The question is which biaxial strain in the (100) plane brings the mean nearest-neighbour distance of TaAlO4 (Cmmm) to 1.938 Å within 0.002 Å. It is answered by runs with LDA in Quantum ESPRESSO 7.5. Runs are possible only at -1, 0, +1 and +2 %.

The first run is at 0 % and gives 1.925 Å. So far the value is too low. It is known that stretching a crystal usually moves its atoms apart. This points to +2 % as the next setting. The result is 1.954 Å.

The linear estimate from the last two runs is about +0.9 %. The next run uses the nearest available setting, +1 %, and gives 1.939 Å. This is within the tolerance. The search ends.

Each run above appears in the table below. The rows follow the order of the runs.

\begin{tabular}{lr}
\hline
strain (\%) & mean nearest-neighbour distance (Å) \\
\hline
0 & 1.925 \\
2 & 1.954 \\
1 & 1.939 \\
\hline
\end{tabular}